Screening films that contain aluminium for a target ionisation energy

Target: an ionisation energy of 5.03 eV, within 0.04 eV, among 10 films that contain aluminium. Candidates are computed in turn with PBEsol in the unnamed code. The table lists the mean nearest-neighbour distance of each candidate, as known from earlier calculations.

```
candidate	crystal structure	film	mean nearest-neighbour distance (Å)
AlInCO(11-20)	P3m1	6.9 Å	1.917
AlGaIn2As3P(010)	Cm	6.2 Å	2.452
AlGaInP3(010)	Imm2	9.9 Å	2.381
AlIn2SbP2(010)	Imm2	10.6 Å	2.517
AlIn2Sb2As(100)	Imm2	4.4 Å	2.560
AlAgO2(10-10)	P6_3/mmc	10.0 Å	1.931
AlBP2(010)	Cm	6.6 Å	2.002
Al4GaSbAs4(11-20)	R3m	4.1 Å	2.421
AlAsN2O(010)	Cc	8.7 Å	1.728
Al5GaN6(10-10)	P31m	14.1 Å	1.864
```

For films that contain aluminium, earlier results suggest that the ionisation energy is mostly lower where the mean nearest-neighbour distance is larger, so the choice follows the mean nearest-neighbour distance. Starting with AlBP2(010), the calculated ionisation energy is 5.25 eV. The result is too high. Next comes AlGaInP3(010), whose mean nearest-neighbour distance is larger (2.381 Å). It gives 5.33 eV. AlGaInP3(010) breaks the rule of thumb and moves away from the target. Since mean nearest-neighbour distance is not all that counts, the search goes on. To come down, the next choice is AlIn2Sb2As(100), whose mean nearest-neighbour distance of 2.560 Å is larger. It gives 5.01 eV. This crystal is the one the search was looking for.